I tried to determine the biaxial strain in the (001) plane at which GaAlN2 (P4/mmm) reaches a density of 5.82 g/cm³, allowing a deviation of 0.01 g/cm³. All runs were done with LDA in SIESTA. Runs were possible only at -1.6, -0.8, 0, +0.8 and +1.6 %, so I had to choose from these values.

My first run, at 0 %, gave 5.93 g/cm³. Because stretching a crystal usually lowers its density, and my value was too high, I tried +0.8 % next and obtained 5.88 g/cm³.

The straight line through the two most recent points meets the target at about +1.76 %, so I chose +1.6 % as the nearest possible setting. This gave 5.82 g/cm³. The result is within the tolerance, which ended the search after three runs.

Here are all the runs described above, in the order in which I carried them out.

| strain (%) | density (g/cm³) |
|---|---|
| 0 | 5.93 |
| 0.8 | 5.88 |
| 1.6 | 5.82 |